**The volume per atom of Zn3P2 (P4_2/nmc) as a function of biaxial strain in the (100) plane**

Calculations with PBEsol in VASP 6.6.1 serve to establish the biaxial strain in the (100) plane at which Zn3P2 (P4_2/nmc) attains a volume per atom of 17.269 Å³, within 0.070 Å³. The available runs are restricted to the settings -3, 0, +1.5 and +3 %.

The first run, at 0 %, gives 17.892 Å³.

The last value was too high. Because stretching a crystal usually gives it more volume, the search continued at -3 %, where the value is 17.252 Å³.

The result agrees with the target of 17.269 Å³ within the tolerance, so no further run is needed.